## Search over pressure for a target Fermi velocity in PtSe2 (CdI2 type)

Using LDA in SIESTA 5.4.2, the pressure is varied until the Fermi velocity of PtSe2 (CdI2 type) lies within 0.01 ×10⁵ m/s of 4.76 ×10⁵ m/s. Only the settings 0, 0.5, 1, 1.5 and 2 GPa were available for the runs.

The first run, at 0 GPa, gives 4.60 ×10⁵ m/s. Starting at the edge of the range produced a result that was too low. The search therefore continues on the one remaining side with 1 GPa, for which the calculation gives 4.71 ×10⁵ m/s.

According to a straight line through the two latest runs, the target should be met near 1.45 GPa. The nearest setting, 1.5 GPa, gives 4.76 ×10⁵ m/s. Here the target of 4.76 ×10⁵ m/s is met within the tolerance, after three runs in total.